Search over biaxial strain in the (10-10) plane for a set mean nearest-neighbour distance of YRu3Si2 (P6/mmm)

Question: at which biaxial strain in the (10-10) plane does the mean nearest-neighbour distance of YRu3Si2 (P6/mmm) reach 2.5484 Å, within 0.0020 Å? Calculations with PET-MAD-S 1.6 in UPET are used to find out. Runs can be done only at -2, -1, 0, +1 and +2 %.

First run at 0 %: 2.5441 Å. Current value too low. As stretching a crystal usually moves its atoms apart, +2 % is the setting to try now. It gives 2.5545 Å. The last two runs, joined by a straight line, put the target near +0.8 %. Next is +1 %, the nearest available, with 2.5482 Å. This meets the target of 2.5484 Å. Search ends.